# LaCo3B4O12 (R32): search over biaxial strain in the (0001) plane for a target volume per atom

Goal: a volume per atom of 9.41 Å³ for LaCo3B4O12 (R32), within 0.01 Å³, by tuning the biaxial strain in the (0001) plane. Calculations: PBEsol in VASP. For this, I am restricted to runs at 0, +1, +2 and +3 %.

The first run, at 0 %, gives 9.17 Å³. So far the result is too low. I know that stretching a crystal usually gives it more volume, so the next setting to try was +2 %. It gave 9.33 Å³.

The last two runs, joined by a straight line, point to about +3.0 %. The closest I can take is +3 %, which gives 9.41 Å³. That matches 9.41 Å³ within tolerance. Done.

The table below collects the runs from this entry in the order I ran them.

```json
[
  {"strain (%)": 0, "volume per atom (Å³)": 9.17},
  {"strain (%)": 2, "volume per atom (Å³)": 9.33},
  {"strain (%)": 3, "volume per atom (Å³)": 9.41}
]
```